# Search over biaxial strain in the (0001) plane for a target minimum direct gap in NaNbN2 (R-3m)

The question addressed here is what biaxial strain in the (0001) plane gives NaNbN2 (R-3m) a minimum direct gap of 1.51 eV, within 0.01 eV. It is answered by a sequence of r2SCAN calculations in VASP 6.6.1. Calculations are available only at the following settings: 0, +1, +2 and +3 %.

The initial setting is +3 %, and the corresponding result is 1.47 eV.

At the extreme setting used first, the value was too low. This leaves only the settings on one side to be tried. The run at +2 % gives 1.51 eV. This value meets the target of 1.51 eV within the tolerance, which concludes the search.